# Searching crystals that contain gallium for a given estimated Vickers hardness

This page records a search among 10 crystals that contain gallium for an estimated Vickers hardness of 6.06 GPa (tolerance 0.10 GPa). Each candidate was calculated individually with PET-MAD-S 1.6+D3(BJ) as implemented in UPET. The table below gives, for each candidate, the mean nearest-neighbour distance obtained in earlier calculations.

| candidate | structure | mean nearest-neighbour distance (Å) |
|---|---|---|
| AlGa4Sb5 | I-4 | 2.646 |
| AlGa2As3 | P3m1 | 2.441 |
| AlGaIn2Sb4 | Cm | 2.689 |
| Ga3InSb4 | P-43m | 2.674 |
| Al3GaAs3P | R3m | 2.413 |
| AlGa3In3P7 | R3m | 2.388 |
| Ga6In6Sb9As2P | P1 | 2.573 |
| GaBP2 | R3m | 2.065 |
| AlGaIn3Sb5 | Cm | 2.696 |
| Ga2In3Sb5 | Cm | 2.710 |

Within crystals that contain gallium, the mean nearest-neighbour distance and the estimated Vickers hardness have mostly moved in opposite directions in earlier results, those with a larger mean nearest-neighbour distance having a lower estimated Vickers hardness. The next candidate is chosen accordingly.

The first candidate is AlGaIn2Sb4, whose estimated Vickers hardness comes out as 3.58 GPa. The next candidate is AlGa2As3, selected for its smaller mean nearest-neighbour distance of 2.441 Å, since the previous value was too low. Its result is 6.12 GPa. This crystal meets the target within the tolerance and is the one sought.